A density of 7.5 g/cm³, within 0.1 g/cm³, is wanted from one of 9 crystals that contain tellurium. Calculations with MACE-MPA-0 in MACE test the candidates one after another.

We already have the mean atomic mass for all candidates. The table lists it.

| candidate | mean atomic mass (u) |
|---|---|
| MgZnTe2 (P3m1) | 86.2 |
| Ca2TeS (R-3m) | 60.0 |
| Ge3SnTe2Se2 (C2/m) | 93.7 |
| ReMoTe2S2 (Imm2) | 100.2 |
| PdPt3Te8 (R-3) | 142.7 |
| YbTe (rock salt) | 150.3 |
| Sc2Ge2Te4Se (Cm) | 91.6 |
| Cd2TeS (R-3m) | 96.1 |
| Cd3TeS2 (I-4m2) | 88.2 |

Earlier results on crystals that contain tellurium show mean atomic mass and density rising together in most cases. So a higher mean atomic mass points to a higher density. The first candidate is PdPt3Te8. Its density comes out as 9.4 g/cm³. That is too high. So we take a crystal with a lower mean atomic mass: ReMoTe2S2, at 100.2 u. It gives 7.5 g/cm³. So this crystal is the one. The search took two runs.